Ge (P4_32_12): finding the thickness of a hydrogen-capped film with (001) faces that gives the wanted electron affinity

Using PBE in GPAW, I searched for the thickness of a hydrogen-capped film with (001) faces at which Ge (P4_32_12) has an electron affinity of 3.81 eV, within 0.03 eV. As for the grid, it covers 3.6, 5.3, 7.1 and 8.9 Å and nothing in between, since no other settings could be run.

I began at 5.3 Å and got 3.44 eV. That is too low, and one run doesn't show which way to go, so the second run is at 7.1 Å. It gives 3.75 eV. That moved the right way but not far enough, so the next run is at 8.9 Å, further on. It gives 3.82 eV. That meets the target: 8.9 Å gives 3.82 eV, after three runs.